The task is to find which of 15 crystals that contain hafnium has a formation energy of -3.66 eV/atom, within 0.10 eV/atom. The formation energy is calculated one candidate at a time with LDA in GPAW.

We already have the volume per atom of each candidate from previous calculations. They are:

```
candidate	structure	volume per atom (Å³)
HfCo2Ge	P4/mmm	13.12
HfTe2	CdI2 type	27.43
HfAlPd2	Heusler	15.64
HfInRh2	Heusler	16.06
ZrHfN2	P4/mmm	11.30
HfTaNbC3	I4mm	11.12
Hf4TiSi2SnO16	P-4m2	11.38
Hf4Nb	P-3m1	20.29
Hf2Ge	I4/mcm	18.32
HfGeSn2O8	Cmm2	11.22
Hf2TaWO8	Cmmm	11.68
HfPI	P3m1	25.21
Zr2HfTiO8	Pmm2	10.37
HfTiPb2O6	Pmm2	13.00
Hf3TiO8	Immm	11.65
```

Earlier results for crystals that contain hafnium show that those with a larger volume per atom mostly have a higher formation energy. That gives a sensible way to choose which candidate to try. I started with HfInRh2, which gives -0.79 eV/atom. The value is too high. Going to a smaller volume per atom leads to Zr2HfTiO8 at 10.37 Å³, which gives -3.70 eV/atom. This is close enough to the target of -3.66 eV/atom, so the search ends here, after two runs.